## The in-plane stress of AlGa2SbAs2 (Cm) as a function of biaxial strain in the (001) plane, with a search for a target value

Using PBEsol in GPAW, I searched for the biaxial strain in the (001) plane that gives AlGa2SbAs2 (Cm) an in-plane stress of 1.27 GPa, within 0.20 GPa. The available settings are -2, -1, +1 and +2 %, and I have no runs between them.

At -1 %, the first result is -1.20 GPa.

Because more stretching needs more tensile stress and the current value is too low, the next setting to try is +1 %. It gives 1.14 GPa.

With this, the search is done. The result is within the tolerance, and it took two runs.